## Pressure required for a given density of Hg2TeSe (R-3m)

For Hg2TeSe (R-3m), the pressure was sought at which the density equals 9.617 g/cm³ to within 0.010 g/cm³, using VASP with PBE. Runs can be carried out at 0, 0.5, 1 and 1.5 GPa and at no other settings.

Starting at 0 GPa gave 9.439 g/cm³.
It is known that pressure raises the density. Because the current value is too low, 0.5 GPa was chosen next, and it yielded 9.529 g/cm³.
A linear estimate from the last two results places the target near 0.99 GPa. The closest available setting is 1 GPa, which gave 9.616 g/cm³.
The required value of 9.617 g/cm³ is reproduced within the tolerance. No further settings were tried.